The question was which of 13 films with (100) faces had an ionisation energy of 7.563 eV, within 0.100 eV. I calculated the ionisation energy for one candidate at a time with HSE06@PBE in GPAW. The geometries came from an earlier relaxation with PBEsol.

I started from the band gap values that earlier calculations had produced for the candidates:

| candidate | crystal structure | film | band gap (eV) |
|---|---|---|---|
| Ga5As3P2(100) | Imm2 | 5.9 Å | 0.82 |
| CsSrBr3(100) | Pnma | 12.6 Å | 5.31 |
| Al3In2AsP4(100) | Imm2 | 6.0 Å | 1.13 |
| AlGa2As3(100) | Imm2 | 10.1 Å | 1.41 |
| ZrSe2(100) | Pca2_1 | 10.0 Å | 1.65 |
| AlGa2As2P(100) | I-4m2 | 5.9 Å | 0.85 |
| SrHfO3(100) | I4/mcm | 8.6 Å | 5.27 |
| RbLiS(100) | P4/nmm | 13.1 Å | 3.21 |
| Rb2S3(100) | Cmc2_1 | 11.0 Å | 2.49 |
| Zn2CdSeS2(100) | Imm2 | 7.9 Å | 2.90 |
| ZrHfO4(100) | Cmmm | 13.7 Å | 5.63 |
| Li2GeO3(100) | Cmc2_1 | 4.8 Å | 5.47 |
| BaZnAsF(100) | P4/nmm | 4.2 Å | 1.75 |

Among films with (100) faces, earlier results showed band gap and ionisation energy mostly rising together: a larger band gap usually meant a higher ionisation energy. This guided the choice.

The first candidate was AlGa2As2P(100), and its ionisation energy came out as 5.609 eV. The result was below the target, so the next candidate needed a larger band gap. I chose RbLiS(100) (3.21 eV), which gave 4.545 eV. The step to RbLiS(100) led away from the target, against expectation, so the band gap did not tell the whole story. The search continued. Since the value was too low, I went for ZrHfO4(100), with a larger band gap of 5.63 eV. It came out at 8.590 eV. A linear estimate from the previous two results put the target at a band gap near 5.02 eV. Next was SrHfO3(100), whose band gap of 5.27 eV was the closest left, and it came out at 7.209 eV. From a linear estimate based on the last two results, the target corresponded to a band gap of roughly 5.36 eV. The closest remaining candidate was CsSrBr3(100), at 5.31 eV, which gave 7.501 eV. The result was within the tolerance, so the search among the crystals ended here after five runs.